Searching crystals of space group P6/mmm for a target formation energy

The task: find one of 13 crystals of space group P6/mmm whose formation energy is -1.056 eV/atom, within 0.040 eV/atom. We calculate candidates one by one with PBE in Quantum ESPRESSO.

Earlier work gives us the mean nearest-neighbour distance for all candidates. The table collects them.

| candidate | mean nearest-neighbour distance (Å) |
|---|---|
| AgBi2 | 3.2165 |
| CaIn10Hg | 3.2208 |
| Li2Ag | 2.6644 |
| TiB2 | 1.9596 |
| BaZrNi10 | 2.4900 |
| NaSb3O9 | 2.0329 |
| YZr3B8 | 2.0721 |
| CaPt5 | 2.7647 |
| ZrCo3B2 | 2.1891 |
| LaRh3B2 | 2.3949 |
| CaIn10Cd | 3.2174 |
| TlBi2 | 3.3551 |
| LaGa2 | 2.7842 |

The choice follows a trend from earlier results for crystals of space group P6/mmm: a larger mean nearest-neighbour distance mostly comes with a higher formation energy. First we calculate CaIn10Hg. We get 0.013 eV/atom. This is too high. So we pick a crystal with a smaller mean nearest-neighbour distance: NaSb3O9, with 2.0329 Å. It gives -1.038 eV/atom. That matches the target of -1.056 eV/atom, and we stop here after two runs.